The task is to find the biaxial strain in the (001) plane that puts the volume per atom of WSeS (Cm) at 18.095 Å³, with a tolerance of 0.060 Å³. We calculate with GFN1-xTB, using tblite 0.8.0. The available settings are -2, -1, 0, +1 and +2 %. There are no runs at any other setting.

At −1 %, the result is 17.508 Å³. Current value: too low. The physics says that stretching a crystal usually gives it more volume, so the next setting is 0 %, and it yields 17.795 Å³.

On a straight line through the last two results, the target sits at about +1.0 %. At +1 %, the nearest setting, we get 18.087 Å³. That is close enough to 18.095 Å³, within the tolerance, so the search ends after three runs.